# Which pressure gives La2AlRuO6 (P4/mmm) the volume per atom we want?

The task is to find the pressure at which La2AlRuO6 (P4/mmm) has a volume per atom of 11.74 Å³, within 0.01 Å³. I use CHGNet 0.3.0 in the chgnet package for the calculations. You can choose among 0, 1.5, 3 and 4.5 GPa, since these are the settings at which runs can be done.

The first calculation is at 0 GPa. It gives 11.92 Å³. The current result is too high. I use the fact that pressure lowers the volume per atom to choose the side, and run 1.5 GPa. The result is 11.82 Å³. I fit a straight line to the last two runs and read off about 2.7 GPa. The run at 3 GPa, the nearest available setting, gives 11.74 Å³. This is within the tolerance of the target, so I stop here after three runs.